## Searching crystals of three elements for a chosen mean nearest-neighbour distance

To find which of 11 crystals of three elements reaches a mean nearest-neighbour distance of 1.97 Å, to within 0.03 Å, the candidates go through PBEsol calculations in the unnamed plane-wave code one at a time.

The mean atomic masses of all candidates are known from the start:

```
candidate	structure	mean atomic mass (u)
Nb2VSi6	C222	45.03
CeCo2Si2	I4/mmm	62.83
LuNbO4	C2/m	55.31
YTlTe2	I4/mcm	137.12
Co2Ni5Pt	I4/mmm	75.80
Cr2FeO4	spinel	31.98
SiGe3C2	P6_3/mmc	45.00
Al2Cu3Pt3	R-3m	103.73
Mo2SbAs	P-6m2	97.15
InAu2Pd	P3m1	153.79
Co3Ni3W2	Pmmm	90.07
```

Earlier results for crystals of three elements show that those with a higher mean atomic mass mostly have a larger mean nearest-neighbour distance. This guides the choice of the next candidate.

The first candidate is Co3Ni3W2, with a mean nearest-neighbour distance of 2.49 Å. The result lies above the target. We move to a crystal with a lower mean atomic mass, Cr2FeO4 (31.98 u), and get 1.96 Å. That matches the target of 1.97 Å within the tolerance, so the search ends with this crystal.